### Search among films with (110) faces that contain oxygen for a target minimum direct gap

The aim was to find which of 14 films with (110) faces that contain oxygen had a minimum direct gap of 2.12 eV, within 0.10 eV. The minimum direct gap was calculated for one candidate at a time with LDA in VASP 6.6.1.

The mean nearest-neighbour distance of each candidate was known from earlier calculations and is listed below.

\begin{tabular}{lrrr}
\hline
candidate & crystal structure & film & mean nearest-neighbour distance (Å) \\
\hline
MgO(110) & rock salt & 8.8 Å & 2.01 \\
CdO(110) & – & 14 Å, Cd at the surface & 2.14 \\
Si2N2O(110) & – & 14 Å, N at the surface & 1.65 \\
HfSiO4(110) & I4\_1/amd & 6.9 Å & 1.71 \\
ZrHfO4(110) & I4\_1/a & 3.5 Å & 1.97 \\
Ta2O5(110) & Cmmm & 3.7 Å & 1.88 \\
MgZnO2(110) & P4/mmm & 6.3 Å & 2.08 \\
SiO2(110) & rutile & 11.8 Å & 1.72 \\
HfO2(110) & rutile & 6.8 Å & 1.97 \\
Si6SbN5O3(110) & – & 14 Å, Sb at the surface & 1.72 \\
TiO2(110) & P4\_2/mnm & 6.4 Å & 1.84 \\
In2Si2O7(110) & C2/m & 15.4 Å & 1.71 \\
SrO(110) & rock salt & 9.0 Å & 2.43 \\
MgCd3O4(110) & – & 14 Å, Mg at the surface & 2.07 \\
\hline
\end{tabular}

Among films with (110) faces that contain oxygen, a larger mean nearest-neighbour distance mostly went with a smaller minimum direct gap in earlier results, and the search made use of this.

1. First, CdO(110) was calculated, giving 0.28 eV.
2. To raise the value, a smaller mean nearest-neighbour distance was needed. TiO2(110), with a mean nearest-neighbour distance of 1.84 Å, came next and gave 2.35 eV.
3. A straight line through the last two results put the target at a mean nearest-neighbour distance of about 1.87 Å. Of the crystals left, Ta2O5(110) came nearest (1.88 Å), and it gave 2.84 eV.
4. For Ta2O5(110), the value moved the wrong way despite the rule of thumb, which showed that the mean nearest-neighbour distance was not the only factor. The search was continued. Being too high, this pointed to a crystal with a larger mean nearest-neighbour distance. The choice was MgO(110), with 2.01 Å, and it gave 2.13 eV.

This crystal met the target of 2.12 eV and was therefore the one sought.